We have 8 crystals that contain sulfur to choose from. We want one with a minimum direct gap of 4.248 eV, give or take 0.100 eV. Each candidate is calculated in turn with PBE in CP2K 2026.2. The crystal structures were relaxed beforehand with a different method, r2SCAN. We do not need to calculate the mean atomic mass. It is known for all candidates:

| candidate | structure | mean atomic mass (u) |
|---|---|---|
| ZnPbSeS | P6_3mc | 95.9 |
| KCSN | Pbcm | 24.3 |
| La3AgSiS7 | P6_3 | 64.8 |
| MgCdHg3S5 | Imm2 | 89.9 |
| La3AgSnS7 | P6_3 | 72.3 |
| Ag6AsPS6 | R3 | 67.5 |
| BaCSNCl | P2_1/m | 46.2 |
| KHf2BiS6 | P4/mmm | 79.7 |

We can lean on earlier results for crystals that contain sulfur. In those, crystals with a higher mean atomic mass mostly had a smaller minimum direct gap. The choice follows this trend.

First up is La3AgSiS7, with a minimum direct gap of 2.043 eV.

We are below the target. So we look for a lower mean atomic mass. KCSN, at 24.3 u, gives 4.190 eV.

That is close enough to 4.248 eV. This crystal is the one we wanted.